# Search over strain along [110] under uniaxial stress for a set band gap in ZrHfTi2O8 (P422)

The target is a band gap of 2.95 eV for ZrHfTi2O8 (P422), with a tolerance of 0.01 eV. The setting varied is strain along [110] under uniaxial stress. Each run is a PBEsol calculation in VASP. No setting other than -4.5, -3, -1.5 and 0 % is open for a run.

The first calculation is done at −1.5 %. It gives 2.93 eV. This is too low. One run does not show which way to go, so a second run is made at −3 %. It gives 2.88 eV. Wrong direction. The search switches to 0 %. There the value is 2.95 eV. The search ends here, after three runs. The result is within the tolerance.